## SiPb2Se4 (P2_1/c): adjusting biaxial strain in the (001) plane to reach a prescribed band gap

The question addressed is which biaxial strain in the (001) plane brings the band gap of SiPb2Se4 (P2_1/c) to 1.51 eV, within 0.01 eV. Answers are obtained from PBEsol calculations carried out in GPAW 26.7.0. Within this study, a crystal can be evaluated at -1.5, -0.75, 0, +0.75 and +1.5 % only.

A first calculation is made at 0 % and returns 1.43 eV. The value is too low. Since one run alone does not indicate the direction, a further calculation is performed at -1.5 %. It yields 1.27 eV. A straight line through the last two results reaches the target at about +0.75 %. The nearest available setting, +0.75 %, gives 1.49 eV. Although the change was in the right direction, the target was not reached. Continuing to +1.5 % yields 1.51 eV. The target of 1.51 eV is thereby met within the tolerance, and the search stops here.